### Finding the pressure that gives CdAs2O6 (P-31m) the minimum optical phonon frequency we want

The question here is at which pressure the minimum optical phonon frequency of CdAs2O6 (P-31m) reaches 125.80 cm⁻¹, within 1.00 cm⁻¹. We'll answer it with PET-OMat-S calculations in UPET. We can only run it at 0, 1.5, 3 and 6 GPa, so those are the settings to pick from.

At 0 GPa, the result is 123.46 cm⁻¹. Here the first run already used the outermost setting and landed too low. With only one side left to try, we take 3 GPa, and the result is 134.06 cm⁻¹. The target lies between the results at 0 GPa and 3 GPa, so we try 1.5 GPa, which sits between them. It gives 128.90 cm⁻¹. No available setting hits the target. The results for 0 GPa and 1.5 GPa, which are next to each other, lie on either side of 125.80 cm⁻¹, but both fall outside the tolerance. The closest is 0 GPa, with 123.46 cm⁻¹. Linear interpolation between them gives about 0.6 GPa.